The question addressed here is which of 10 films that contain antimony has an electron affinity of 3.933 eV, within 0.030 eV. The electron affinity is calculated with r2SCAN in the unnamed plane-wave code, one candidate at a time.

The band gap of each candidate is known from earlier calculations and is listed below.

| candidate | crystal structure | film | band gap (eV) |
|---|---|---|---|
| Al3In3SbAs3P2(10-10) | P31m | 12.4 Å | 1.476 |
| KNa2SbS4(001) | I-42m | 7.8 Å | 2.879 |
| GaAlSb2(110) | I-42d | 4.3 Å | 1.477 |
| NaCdSb(010) | Pnma | 9.4 Å | 0.720 |
| InSb(110) | zinc blende | 14.1 Å | 0.795 |
| BeSnSb2(110) | I-42d | 10.7 Å | 0.152 |
| Ga3Sb2P(010) | Imm2 | 18.7 Å | 0.524 |
| In2SbAs(110) | I-42d | 11.2 Å | 0.911 |
| La2SbTe3(100) | P4/nmm | 8.8 Å | 0.392 |
| GaSb(11-20) | wurtzite | 10.7 Å | 1.106 |

For films that contain antimony, earlier results indicate that the electron affinity is mostly smaller where the band gap is larger. The choice of the next candidate follows this.

1. Starting with Al3In3SbAs3P2(10-10), the calculation gives an electron affinity of 3.823 eV.
2. As the value falls short of the target, the next candidate is chosen with a smaller band gap. This is GaSb(11-20) (1.106 eV), which yields 3.800 eV.
3. For GaSb(11-20), the result deviates further from the target, which the rule of thumb does not predict. Factors other than the band gap evidently contribute, and the search continues. With the value too low, InSb(110) is chosen next for its smaller band gap of 0.795 eV. Its result is 3.945 eV.

The search is complete, since this crystal meets the target, 3.933 eV.